# Setting the density of states near the Fermi level of Zr2N (rutile) by varying the thickness of a film with (100) faces

We determine the thickness of a film with (100) faces at which Zr2N (rutile) has a density of states near the Fermi level of 0.92 states/eV per atom. The tolerance is 0.02 states/eV per atom. Calculations use PBEsol as implemented in GPAW. Calculations are available only at 5.4, 8.1, 10.7 and 13.4 Å.

At 5.4 Å, the first calculation yields 1.30 states/eV per atom.

The first run used a setting at one end of the range and gave a value that is too high. Only settings on one side remain. The next run therefore uses 10.7 Å, which gives 0.91 states/eV per atom. This is within the tolerance, so no further run is needed.